## Finding a crystal with a target electron affinity among films with (11-20) faces that contain selenium

This search asks which of 10 films with (11-20) faces that contain selenium reaches an electron affinity of 4.228 eV, with a tolerance of 0.020 eV. The calculations use HSE06 in the unnamed code and treat the candidates one by one. It is important to know that the atomic positions and cell shapes came from an earlier relaxation with PBEsol. Earlier calculations have already provided the band gap for every candidate, as shown in the table below.

```
candidate           crystal structure                     film  band gap (eV)
MgZnSe2(11-20)                    R3m                    8.2 Å           3.32
MgZn4Se4S(11-20)                  R3m                    8.0 Å           3.22
Zn4HgTe2Se3(11-20)                R3m                    8.3 Å           2.23
ZnHgSeS(11-20)                   P3m1                    6.1 Å           2.51
NaAuSe(11-20)                P6_3/mmc                    8.8 Å           2.97
La2MgHfSeO5(11-20)                  –  11 Å, Se at the surface           3.76
Hg2TeSe(11-20)                   P3m1                    8.9 Å           1.43
Cd5TeSeS3(11-20)                  R3m                    8.5 Å           2.27
CdPbSeS(11-20)                    R3m                    8.3 Å           2.42
ZnHgTeSe(11-20)                   R3m                    4.3 Å           2.41
```

For films with (11-20) faces that contain selenium, earlier results suggest that a larger band gap usually goes together with a smaller electron affinity. This gives us a useful hint about which candidate to try next. A first calculation for MgZnSe2(11-20) gives 3.287 eV. To bring the value up toward the target, we pick a crystal with a smaller band gap, namely Hg2TeSe(11-20) with 1.43 eV. It yields 4.223 eV. With this result we have found the crystal we were after, and no further calculations are needed. In total, the search for 4.228 eV took two runs.